This search looks for the share of O replaced by N at which BaCuO2 (Cmcm) has a lattice parameter b of 16.49 Å, within 0.01 Å. Each run uses PBEsol in VASP 6.6.1. Runs are available only at 0, 6.25, 12.5 and 25 %.

At 12.5 %, the first run gives 16.41 Å. This is below the target. A second run at 0 % is needed to see the trend. It gives 16.35 Å. A straight line through the last two runs reaches the target at about 29.2 %. The nearest available setting is 25 %. It gives 16.49 Å. The search finished after three runs. The last result is within the tolerance.